Which of 12 crystals that contain silicon has an elastic constant C33 of 137 GPa, within 10 GPa? To answer this, we calculate the elastic constant C33 of one candidate after another with SevenNet-0 in SevenNet. We begin from the values of formation energy found in earlier calculations, which are given for each candidate in the table.

```
candidate  structure  formation energy (eV/atom)
ZnCu2SiO4      P-3m1                     −1.0643
NbFe6Si6      P6/mmm                     −0.4905
CoPtW8Si2       P422                     −0.1314
NbSiC2        P6_3mc                     −0.0643
ZrSi4Ge5       I-4m2                      0.0915
Si9Ge            R3m                     −0.0020
Sr3EuSi8         R32                     −0.3945
Mg2HfSiO6         R3                     −2.9215
Si3GeSn2        P3m1                      0.1289
ZrSiO4      I4_1/amd                     −3.1190
HfVNiSi2       I-4m2                     −0.6207
Si9C             I-4                      0.1183
```

Since earlier results for crystals that contain silicon show that a higher formation energy mostly accompanies a lower elastic constant C33, we let the formation energy guide the choice.

1. The search starts at HfVNiSi2, whose calculated elastic constant C33 is 256 GPa.
2. Since the value is too high, the next candidate should have a higher formation energy. We choose Si3GeSn2 (0.1289 eV/atom), which gives 86 GPa.
3. A linear estimate from the last two results places the target near a formation energy of −0.0960 eV/atom. The closest remaining candidate is NbSiC2, with −0.0643 eV/atom. It yields 319 GPa.
4. The result exceeds the target. We therefore turn to Si9C, whose formation energy is higher at 0.1183 eV/atom, and obtain 132 GPa.

The result matches the target of 137 GPa within the tolerance, so this is the crystal we were looking for.